Protocol: setting the density of BN (P6_3/mmc) through the biaxial strain in the (0001) plane

Target: a density of 2.369 g/cm³ for BN (P6_3/mmc), within 0.010 g/cm³, reached by adjusting the biaxial strain in the (0001) plane. Method: rev-vdW-DF2, in Quantum ESPRESSO. The possible settings for a run are limited to -1.5, 0, +1.5 and +3 %, so the answer has to be found among these values.

At 0 %, the starting point, the calculation gives 2.299 g/cm³.

The value so far is too low. Since stretching a crystal usually lowers its density, the next run moves to -1.5 %, which gives 2.375 g/cm³.

The deviation from the target is now within the tolerance. The search therefore ends after two runs.